# Search among crystals of the NiAs type for a target lattice parameter a

Which of 16 crystals of the NiAs type has a lattice parameter a of 4.2815 Å, within 0.0600 Å? The lattice parameter a is calculated with LDA in SIESTA, one candidate at a time.

For each candidate, the mean atomic mass is known in advance. The table lists it.

```
candidate  mean atomic mass (u)
TaN                          97
AlRh                         65
MgTe                         76
PdSe                         93
HfSi                        103
ZrN                          53
AlN                          20
NbAs                         84
AuSn                        158
MgS                          28
GaTe                         99
SiC                          20
HgS                         116
SnSe                         99
PtPb                        201
GaAs                         72
```

Earlier results for crystals of the NiAs type show that those with a higher mean atomic mass mostly have a larger lattice parameter a. This guides the choice of candidates.

1. The search starts with AlRh, which gives 2.8241 Å.
2. The result falls short of the target. Next comes PtPb, whose mean atomic mass is higher at 201 u. Result: 4.2950 Å.

With this result inside the tolerance, the crystal is identified and the search is complete after two runs.